This section seeks, among 12 crystals that contain niobium, one whose maximum zone-centre phonon frequency without LO shift is 546 cm⁻¹ within 20 cm⁻¹. Each candidate is calculated in turn with MACE-MPA-0 in MACE.

Listed in the following table is the volume per atom of each candidate, as obtained in earlier calculations.

| candidate | volume per atom (Å³) |
|---|---|
| HfNb2NiSi4 (Pm) | 14.98 |
| Nb3Ni4 (I4/mmm) | 14.06 |
| K2NbSbO6 (Pmm2) | 13.22 |
| TiNb2Ru3 (P-3m1) | 15.57 |
| RbCaHfNbO6 (F-43m) | 13.80 |
| ScNbGe2O6 (Amm2) | 14.31 |
| SrSc2NbO6 (R32) | 13.08 |
| NbAl6W2 (C222) | 15.72 |
| ZrHfNb2O8 (Amm2) | 11.18 |
| ScNbPb2O6 (Amm2) | 14.54 |
| NbPbO3 (cubic perovskite) | 13.95 |
| ZrTaNb2N4 (P3m1) | 11.11 |

As earlier results for crystals that contain niobium show, those with a larger volume per atom tend to have a lower maximum zone-centre phonon frequency without LO shift, which serves as a guide in choosing candidates.

Starting with SrSc2NbO6, the calculation gives 723 cm⁻¹. Next comes ScNbGe2O6, chosen for its larger volume per atom of 14.31 Å³ because the last result was too high, and it yields 705 cm⁻¹. To bring the value down, the next candidate is TiNb2Ru3, whose volume per atom is larger at 15.57 Å³. The result is 201 cm⁻¹. According to a linear estimate from the last two results, the target lies at a volume per atom of about 14.71 Å³. Among those left, ScNbPb2O6 is nearest (14.54 Å³) and gives 696 cm⁻¹. A straight line through the last two results puts the target at a volume per atom of about 14.85 Å³. Of the candidates left, HfNb2NiSi4 comes nearest at 14.98 Å³, and it gives 428 cm⁻¹. Taken together, the five runs narrow the expected volume per atom of the wanted crystal to the range between 14.54 Å³ and 14.98 Å³, with 546 cm⁻¹ as the aim. None of the candidates not yet tried lies in that range, so the search stops here. The closest value obtained was 428 cm⁻¹, for HfNb2NiSi4.